## Finding the biaxial strain in the (100) plane at which Fe4Ni (C2/m) has the wanted mean nearest-neighbour distance

The question for Fe4Ni (C2/m) is at which biaxial strain in the (100) plane its mean nearest-neighbour distance reaches 2.431 Å, within 0.003 Å. We answer it with PBE calculations in the unnamed code. The calculations can be done at -1.5, 0, +1.5 and +3 % and at no other settings.

A first run at 0 % yields 2.468 Å.

Our current value was too high. Physics helps here: stretching a crystal usually moves its atoms apart. That fixes the side of the next setting, -1.5 %, and the run there gave 2.431 Å. That meets the target of 2.431 Å within the tolerance, which ends the search after two runs.